Which of 11 crystals that contain rhodium reaches a formation energy of -0.43 eV/atom, within 0.04 eV/atom? To answer this, I computed the formation energy of one candidate at a time with LDA in SIESTA.

The candidates and their known mean atomic masses are shown in the table below.

| candidate | mean atomic mass (u) |
|---|---|
| YRh5 (P6/mmm) | 101 |
| RhW (P4/mmm) | 143 |
| Al4Ni2AgRh (P4/mmm) | 55 |
| PdRh2 (Immm) | 104 |
| Co2RhRu (P3m1) | 80 |
| Al4CuRh (I422) | 46 |
| In3Rh2 (P-3m1) | 110 |
| Li4RhH4 (I4/m) | 15 |
| Al2CoRh (Heusler) | 54 |
| TaRh (P4/mmm) | 142 |
| Al4NiRhRu2 (R-3m) | 59 |

Among crystals that contain rhodium, a higher mean atomic mass has in earlier calculations mostly gone together with a higher formation energy, and I relied on this to choose the next candidate. My first calculation was for In3Rh2, giving -0.36 eV/atom. Since the result is above the target, the next candidate was YRh5, with a lower mean atomic mass of 101 u. This gave -0.26 eV/atom. For YRh5 the value moved away from the target rather than toward it. The mean atomic mass therefore does not account for everything, but I kept using it as a guide. Since the result is above the target, the next candidate was Co2RhRu, with a lower mean atomic mass of 80 u. This gave 0.10 eV/atom. The calculation for Co2RhRu departs from the rule of thumb, moving away from the target. Other factors besides the mean atomic mass evidently play a role. I proceeded with the search. Since the result is above the target, the next candidate was Li4RhH4, with a lower mean atomic mass of 15 u. This gave -0.59 eV/atom. This is too low, so I turned to a crystal with a higher mean atomic mass: Al4CuRh, whose mean atomic mass is 46 u. It gave -0.44 eV/atom. The crystal thus meets the criterion, and the search was complete after five runs.